**Search of crystals that contain arsenic for a wanted Debye temperature**

The question is which of 15 crystals that contain arsenic has a Debye temperature of 292 K, within 8 K. The Debye temperature is calculated with PET-MAD-S 1.6 in UPET, one candidate at a time. For all candidates, the mean atomic mass is known beforehand:

| candidate | mean atomic mass (u) |
|---|---|
| Ga6As5N (P31m) | 67.25 |
| In4AsP3 (P-43m) | 78.39 |
| Al8Sb4As3P (I-4m2) | 59.91 |
| Ca2Li2AsP (Pmm2) | 33.32 |
| AlIn5As2P4 (P3m1) | 72.90 |
| Ga3In4As7 (C2) | 85.21 |
| Ga7As3P4 (R3) | 59.77 |
| LiBeAs (P6_3/mmc) | 30.29 |
| Al7AsP6 (R3m) | 32.12 |
| InBSbAs (P3m1) | 80.58 |
| Al4SbAs2P (Cm) | 51.31 |
| Al5In2Sb4AsP2 (Cm) | 70.60 |
| Al2AsP (C2) | 39.96 |
| CdSnAsP (I2_12_12_1) | 84.25 |
| In4As3P (Amm2) | 89.38 |

Going by earlier results for crystals that contain arsenic, those with a higher mean atomic mass mostly have a lower Debye temperature. This guides which one to try.

The first candidate is LiBeAs, and its Debye temperature comes out as 443 K. With the last result too high, Ga6As5N follows (mean atomic mass 67.25 u, which is higher), and it gives 355 K. Since the result is above the target, I picked CdSnAsP, with a higher mean atomic mass of 84.25 u, and got 243 K. Based on a straight line through the previous two results, a mean atomic mass of about 76.81 u should do it. That makes In4AsP3 (78.39 u) the best choice left, and it gives 267 K. A straight line through the last two results puts the target at a mean atomic mass of about 72.29 u. Of those left, AlIn5As2P4 comes nearest (72.90 u), and it gives 280 K. Drawing a straight line through the last two points, the target sits near a mean atomic mass of 67.83 u. The closest remaining candidate is Al5In2Sb4AsP2 at 70.60 u, which gives 293 K. With that, the search is over, since this crystal meets the target within tolerance.